Picking a crystal by its elastic constant C33 from crystals of two elements

Using MACE-MPA-0 in MACE, I calculate the elastic constant C33 of 12 crystals of two elements one by one until one comes to 166.46 GPa, within 10.00 GPa.

The table below lists the volume per atom of each candidate, taken from earlier calculations.

\begin{tabular}{lr}
\hline
candidate & volume per atom (Å³) \\
\hline
Co3Ni (P4/mmm) & 10.93 \\
Li9Si4 (P6\_3/mmc) & 15.23 \\
Ru7Si4 (P-6m2) & 14.09 \\
CuAg (R-3m) & 15.24 \\
NbPt3 (P6\_3/mmc) & 15.87 \\
Zn3N2 (I4/mmm) & 11.97 \\
Au8Pt (I4/mmm) & 17.75 \\
In2Ni (I4/mcm) & 18.89 \\
AgW3 (R-3m) & 15.97 \\
TaNb2 (I4/mmm) & 18.30 \\
Ta5Co11 (P4mm) & 12.77 \\
MgSe (wurtzite) & 27.12 \\
\hline
\end{tabular}

To pick candidates, I rely on what earlier results show for crystals of two elements: those with a larger volume per atom mostly have a lower elastic constant C33. Starting with Ta5Co11, I find 260.96 GPa. This is too high, so I take a crystal with a larger volume per atom next: AgW3, whose volume per atom is 15.97 Å³. It gives 489.62 GPa. This does not follow the rule of thumb: the result for AgW3 is further from the target. So volume per atom is not everything, and the search goes on. I need a lower value, so I go to a crystal with a larger volume per atom. For MgSe, with 27.12 Å³, I get 74.45 GPa. Since the value is too low, I move to In2Ni, whose volume per atom is smaller at 18.89 Å³. The result is 97.01 GPa. Too low. The next candidate should have a smaller volume per atom, so I pick Au8Pt (17.75 Å³), which gives 166.19 GPa. With this result I have found the crystal I was looking for.